## Tuning the uniaxial stress of Si3N4 (I-43d) by strain along [001] under uniaxial stress

This section determines, by calculation with non-SCC DFTB in DFTB+ 25.1, the strain along [001] under uniaxial stress that gives Si3N4 (I-43d) a uniaxial stress of -8.96 GPa to within 0.90 GPa. At settings other than -3, -1.5, +1.5 and +3 %, no runs could be done.

Starting at -1.5 %, one obtains -4.25 GPa. The current result is too high, and more stretching needs more tensile stress. This fixes the side on which the next setting is chosen. At -3 % the calculation gives -8.36 GPa. This lies within the tolerance, and the search ends after two runs.